I sought the share of Ge replaced by Sn at which the lattice parameter a of GeS2 (I-42d) comes to 5.894 Å with a tolerance of 0.010 Å, running r2SCAN calculations in the unnamed plane-wave code at several settings. The available data are limited to the settings 0, 25, 50, 75 and 100 %.

The run at 25 %, with which I began, gives 5.766 Å. Being below the target, this result calls for a second run to establish the direction. At 50 % I obtain 5.819 Å.

The straight line through the previous two results meets the target near 85 %. I chose 75 % as the closest setting and obtained 5.897 Å. That is close enough to 5.894 Å, and the search is complete.